### Choosing the share of Se replaced by S for InAgSe2 (I-42d) to reach a set lattice parameter c

For InAgSe2 (I-42d), the aim is a lattice parameter c of 11.83 Å within 0.02 Å. The share of Se replaced by S is varied, and each setting is calculated with SevenNet-0 in SevenNet 0.13.0. Only the settings 0, 25, 50, 75 and 100 % were available for the runs.

Starting at 75 %, we obtain 11.62 Å. Because the value lies below the target and the direction is not yet known, we add a run at 50 %. It yields 11.83 Å. The result is close enough to the target of 11.83 Å, and the search stops after two runs.